# Searching crystals of space group Fddd for a given refractive index

We search 8 crystals of space group Fddd for a refractive index of 1.95, allowing 0.01. The candidates are calculated one after another with PBEsol, using VASP. Earlier calculations give the band gap of each candidate, as listed in the table below.

```
candidate	band gap (eV)
SnO2	2.002
Ag2SO4	1.075
NaH2N	1.859
Li2SO4	6.120
SiO2	5.601
GeO2	3.311
LiH2N	3.254
Na2SO4	5.094
```

In crystals of space group Fddd, as earlier results show, the refractive index is mostly lower where the band gap is larger. This points to which candidate to take.

The first candidate is Na2SO4, with a refractive index of 1.51. Too low. A smaller band gap should help, so the next candidate is NaH2N, with a band gap of 1.859 eV. It gives 1.63. The value falls short of the target, which points to a crystal with a smaller band gap. Ag2SO4 has 1.075 eV, and its calculation gives 1.95. This crystal meets the target of 1.95 within the tolerance, so it is the one we wanted.